Runs with GFN1-xTB in tblite are used to pin down the pressure at which the density of HfTi6C7 (R-3m) equals 6.57 g/cm³, to within 0.01 g/cm³. Worth bearing in mind that runs are limited to 0, 4, 8 and 12 GPa.

At 0 GPa the calculation returns 6.47 g/cm³. 4 GPa was chosen next because pressure raises the density and the last value was too low. It comes out at 6.57 g/cm³. This meets the target of 6.57 g/cm³ to within the tolerance, and the search ends.